This entry records a search for the strain along [0001] under uniaxial stress that brings the density of Ti4GaBiC2 (P-6m2) to 6.806 g/cm³, with a tolerance of 0.007 g/cm³. Each run uses PBE in GPAW 26.7.0. Calculations are available only at -0.75, 0, +0.75 and +1.5 %.

At 0 %, the first calculation gives 6.863 g/cm³. At this stage the result is too high. It is known that stretching a crystal usually lowers its density, so the search moved to +1.5 %, which gave 6.794 g/cm³. The target lies between the results at 0 % and +1.5 %, so the next run is at +0.75 %, between the two. It gives 6.829 g/cm³. The target of 6.806 g/cm³ falls between the results of two adjacent settings, +0.75 % and +1.5 %, and no available setting lies between these. Neither result is within the tolerance. The best available is +1.5 %, giving 6.794 g/cm³, and a straight-line estimate places the target near +1.24 %.